We have 13 crystals of space group P-3m1 and want one with a volume per atom of 21.4 Å³, give or take 0.5 Å³. The volume per atom is calculated with PET-OMat-S+D3(BJ), using UPET 0.3.1, for one crystal at a time.

The mean atomic mass of all candidates is known beforehand and is given in the table.

```
candidate    mean atomic mass (u)
Bi2SO2                       96.4
AlIn2N3                      49.8
BaMg2As2                     67.2
Cs2Al2Sb2O7                  51.9
Bi3TeSe2                    152.1
Mo2Se3S                      76.8
Mg3H4Se5                     39.3
YF3                          36.5
In2Se2S                      83.9
Mg3Se2S                      43.8
TiSn2S6                      53.1
Sn2SeS3                      68.8
Rb2PtC2                      78.0
```

For crystals of space group P-3m1, earlier results give a useful rule: the mean atomic mass and the volume per atom mostly rise together, so a higher mean atomic mass points to a larger volume per atom. We let this guide the search.

For Mg3Se2S, our first candidate, the calculation gives 19.0 Å³. That is too low, so we turn to a crystal with a higher mean atomic mass: TiSn2S6, with 53.1 u. It gives 21.4 Å³. This crystal is the one we were looking for, since its result lies within the tolerance of the target.